Selecting from crystals that contain cadmium by band gap

We look for a crystal with a band gap of 0.908 eV within 0.200 eV among 13 crystals that contain cadmium. Each candidate gets its own HSE06 calculation in VASP. We take the crystal structures from an earlier relaxation with PBEsol. The table below lists the known mean atomic mass of each candidate.

```
candidate           mean atomic mass (u)
CdSnPbS3 (P3m1)                    89.08
ZnCd2SeS2 (I-4m2)                  72.22
Cs2CdPbF6 (Fm-3m)                  69.94
Cd4TeSeS2 (Pmm2)                   90.04
Mg2Cd2Te3Se (C2)                   91.90
CdPbS2 (P3m1)                      95.93
Zn4CdS5 (I-4m2)                    53.42
ZnCdSn2As4 (I-4)                   89.36
MgAl4CdO8 (F-43m)                  26.62
MgSc4CdS8 (F-43m)                  40.93
Zn3Cd3TeS5 (P3m1)                  68.44
Cd4HgSe4S (R3m)                    99.82
In8CdHgSb8Se2 (Cm)                118.18
```

Among crystals that contain cadmium, a higher mean atomic mass mostly goes with a smaller band gap, according to earlier results. This guides our choice of candidates. The search begins with Cd4TeSeS2 and obtains 1.428 eV. Too high, so we turn to a higher mean atomic mass and pick Cd4HgSe4S (99.82 u). The result is 1.023 eV. That matches the target 0.908 eV within the tolerance, and the search stops at this crystal after two runs.